At which strain along [100] under uniaxial stress does the static permittivity of La2I3Cl3 (Amm2) reach 11.05, within 0.05? We answer this with PBE+D3(BJ) calculations in the unnamed plane-wave code. The available settings are -1.5, -0.75, 0, +0.75 and +1.5 %. Runs at any other setting are not possible.

We begin with 0 % and obtain 11.28.
This is too high. One run does not show which way to go, so we try +0.75 %. It gives 11.57.
By a straight line through the last two runs, the target lies near -0.59 %. The nearest setting is -0.75 %. It yields 11.06.
The result lies within the tolerance of the target value. We stop.